# Tuning the lattice parameter b of Ta2S5 (Cmmm) by pressure

Target: a lattice parameter b of 14.36 Å for Ta2S5 (Cmmm), within 0.03 Å. Parameter: pressure. Method: r2SCAN in VASP 6.6.1. Runs are limited to 0, 1.5, 3 and 4.5 GPa.

Run 1 at 0 GPa gives 14.89 Å.

So far the value is too high. It is known that pressure usually shortens the lattice parameters. The next setting is therefore 3 GPa, which gives 14.51 Å.

A straight line through the last two runs reaches the target at about 4.2 GPa. The nearest available setting is 4.5 GPa, which gives 14.37 Å.

This is within the tolerance, and the search ends.